At what biaxial strain in its plane does the mean nearest-neighbour distance of WS2 (single layer) come to 2.439 Å, within 0.001 Å? To answer this, we ran calculations with GFN1-xTB in tblite 0.8.0 at a sequence of settings. Only the settings 0, +1, +2 and +3 % were available for runs, and no values between them have been computed.

At 0 %, the first calculation returned 2.417 Å.

Since stretching a crystal usually moves its atoms apart, and the value found so far was too low, the search shifted to +2 %, where the result was 2.432 Å.

A linear estimate from the latest two points places the target at roughly +2.9 %, and the run at the nearest setting, +3 %, returned 2.439 Å.

That is close enough to the target of 2.439 Å, and no further runs were needed.